Here we search among 11 germanium-doped crystals that contain nitrogen for a crystal with a substitution energy of 3.83 eV, give or take 0.10 eV. Each candidate is calculated separately with PET-OMat-S in UPET 0.3.1. We can draw on earlier calculations here, since they give the change in volume per atom of every candidate. The table that follows summarizes them.

| candidate | crystal structure | defect | change in volume (%) |
|---|---|---|---|
| Al2GaInN4 | P-42m | Ge-doped, +1% biaxial strain in the (001) plane, cell of 32 atoms | −0.30 |
| Zn2PN3 | Cmc2_1 | Ge-doped, cell of 36 atoms | 1.89 |
| AlIn2N3 | P3m1 | Ge-doped, cell of 36 atoms | 1.14 |
| Al3Ga5N8 | P3m1 | Ge-doped, cell of 48 atoms | −0.12 |
| In4PN3 | P-43m | Ge-doped, cell of 32 atoms | 1.08 |
| Ga3AlN4 | P3m1 | Ge-doped, cell of 32 atoms | 0.63 |
| GaAl3N4 | Cm | Ge-doped, cell of 32 atoms | −0.58 |
| YScInN3 | Imm2 | Ge-doped, cell of 30 atoms | −0.38 |
| MnCN2 | R-3m | Ge-doped, cell of 32 atoms | 2.91 |
| AlGa2In3N6 | P3m1 | Ge-doped, cell of 36 atoms | −2.17 |
| Y2C3N6 | C2/m | Ge-doped, cell of 33 atoms | 5.17 |

Earlier results for germanium-doped crystals that contain nitrogen show that those with a larger change in volume per atom mostly have a higher substitution energy as well, and we can use this to guide our choice. A first calculation for Ge-doped Al3Ga5N8 gives 1.15 eV. This is too low, so we next try a crystal with a larger change in volume per atom: Ge-doped MnCN2, whose change in volume per atom is 2.91 %. It gives 3.81 eV. That is close enough to 3.83 eV, which makes this crystal the one we wanted. We needed two runs to find it.